Using UPET 0.3.1 with PET-OMat-S, we go through 10 crystals that contain tin, one at a time, to find a longitudinal speed of sound of 4.2 km/s within 0.1 km/s. From earlier calculations we already know the volume per atom of each candidate:

```
candidate          volume per atom (Å³)
SnPb4Se5 (I4/mmm)                  29.6
Si7Sn3C2 (Cm)                      18.7
ZrHfSn2O8 (Pm)                     19.1
CuAg2Sn (Pmm2)                     17.9
Co2Pt2SiSn3 (Pm)                   17.7
GeSn (wurtzite)                    30.1
NiCuAu2Sn2 (Immm)                  18.2
MgSnO3 (R-3)                       11.7
Sn3N4 (P6_3/m)                     17.1
CaLaSn5Pb (Pmm2)                   28.1
```

Earlier results give us a hint for crystals that contain tin. Those whose volume per atom is larger mostly have a longitudinal speed of sound that is lower, so we pick candidates with that in mind.

We start with ZrHfSn2O8, whose longitudinal speed of sound comes out as 3.7 km/s. Since the result is below the target, we pick a crystal with a smaller volume per atom, namely Sn3N4 (17.1 Å³). It gives 5.1 km/s. From a straight line through the last two points, the target should sit at a volume per atom of about 18.4 Å³. NiCuAu2Sn2, at 18.2 Å³, is the closest one left and gives 3.4 km/s. That is too low, so the next candidate should have a smaller volume per atom: Co2Pt2SiSn3, with 17.7 Å³. It gives 4.2 km/s. That matches the target of 4.2 km/s, so this is the crystal we were looking for, found after four runs.